We asked at which strain along [100] under uniaxial stress the volume per atom of Si3Ge (Fmm2) reaches 22.04 Å³, to within 0.02 Å³, and answered this with Tersoff calculations in LAMMPS. The setting can take only the values -1, 0, +1 and +2 %, and no other values were available for the calculations.

Starting at +2 %, we obtain 22.16 Å³. At this point the value is too high. It is known that stretching a crystal usually gives it more volume. Following this, we chose +1 %, which gives 22.05 Å³. The result falls within the tolerance, which completes the search after two runs.